# Finding the biaxial strain in the (010) plane that gives HfSnS4 (Imma) the volume per atom we want

We want to find the biaxial strain in the (010) plane at which HfSnS4 (Imma) has a volume per atom of 23.50 Å³, give or take 0.04 Å³. To get there, we run PBE in VASP 6.6.1. Keep in mind that the choices are -2.25, -1.5, -0.75 and 0 %. We can't do a run at any other setting.

First try: 0 %, which gives 24.07 Å³. We know that stretching a crystal usually gives it more volume. With the current value too high, the sensible next step is -0.75 %, and that gives 23.77 Å³. If you draw a straight line through the last two points, it reaches the target near -1.42 %. So we go to -1.5 %, the closest available, and get 23.51 Å³. So we're within the tolerance, and that ends the search.